The aim is the strain along [010] under uniaxial stress at which the volume per atom of Pt8SeS7 (P1) comes to 17.58 Å³, within 0.01 Å³. The runs use r2SCAN in VASP. Calculations are available only at -1.6, -0.8, 0, +0.8 and +1.6 %.

Starting at 0 %, the value is 17.53 Å³. It is known that stretching a crystal usually gives it more volume. The value so far is too low, so the search continues with +1.6 %, which yields 17.62 Å³. Drawing a straight line through the last two points puts the target near +0.89 %. At +0.8 %, the nearest available setting, the value is 17.58 Å³. The value falls within the tolerance, and no further runs are needed.